Runs with PET-MAD-S 1.6 in UPET 0.3.1 were used to locate the strain along [100] under uniaxial stress at which the density of Hf4CN3 (Cmmm) equals 13.542 g/cm³ to within 0.020 g/cm³. The set of possible settings is fixed: -3, -1.5, 0, +1.5 and +3 %.

At 0 %, the first calculation gives 13.435 g/cm³. So far the value is too low. The next setting follows from the fact that stretching a crystal usually lowers its density, which points to -1.5 %. Its result is 13.535 g/cm³. This is close enough to 13.542 g/cm³, and the search ends after two runs.